# Screening films with (001) faces for a chosen ionisation energy

Which of these 11 films with (001) faces has an ionisation energy of 8.2 eV? We accept anything within 0.1 eV and check candidates one by one with r2SCAN calculations in GPAW 26.7.0. The table below lists the band gap for each candidate, taken from earlier calculations.

```
candidate     crystal structure    film  band gap (eV)
SiO2(001)              P4_12_12   5.3 Å          4.138
InAs(001)                  Pa-3   3.7 Å          1.973
Cs2Se(001)                 Pnma  10.7 Å          2.050
TaInO4(001)                P2/c  10.3 Å          3.286
NaMgF3(001)                Pnma   5.3 Å          6.559
BaTeO3(001)              P2_1/m  13.5 Å          3.041
BaWO4(001)               I4_1/a   9.4 Å          4.983
SnO2(001)                 Fd-3m  11.2 Å          1.638
NbInO4(001)                P2/c   5.1 Å          3.111
MgHf2O5(001)               Cmcm  10.4 Å          4.185
GaAs(001)                  Pa-3   3.5 Å          1.956
```

Earlier results give a useful rule for films with (001) faces: where the band gap is larger, the ionisation energy is mostly higher as well. We let this guide the choice.

We begin with MgHf2O5(001). The calculation gives 5.6 eV.

With the value below the target, NaMgF3(001) is tried next for its larger band gap of 6.559 eV. The result is 8.2 eV.

That settles it: this is the crystal we were looking for, found after two runs.